This search covers 13 crystals of space group R3m and targets a Debye temperature of 366.9 K within 9.0 K. The Debye temperature is calculated for each candidate in turn, with GFN1-xTB in tblite.

Earlier calculations give the mean nearest-neighbour distance of each candidate, listed below.

```
candidate	mean nearest-neighbour distance (Å)
Al4Ga3As3P4	2.4073
B5As2P3	1.9927
AlGa4SbAs4	2.4868
In5As3P2	2.5971
AlGa3TlAs5	2.4964
Si5Ge3Sn2	2.4745
MgGa2O4	1.9473
Ga5SbAs2P2	2.4754
Ga5SbAs3P	2.4909
In5As2P3	2.5921
Al3In2AsP4	2.4183
AlGa4As5	2.4727
Si3Ge5Sn2	2.4727
```

Since earlier results for crystals of space group R3m mostly pair a larger mean nearest-neighbour distance with a lower Debye temperature, we choose candidates accordingly.

The first result, for Al3In2AsP4, is 317.5 K. Since the value falls short, we try Al4Ga3As3P4, whose mean nearest-neighbour distance is smaller at 2.4073 Å. It gives 367.9 K. This is the crystal we were after, which completes the search.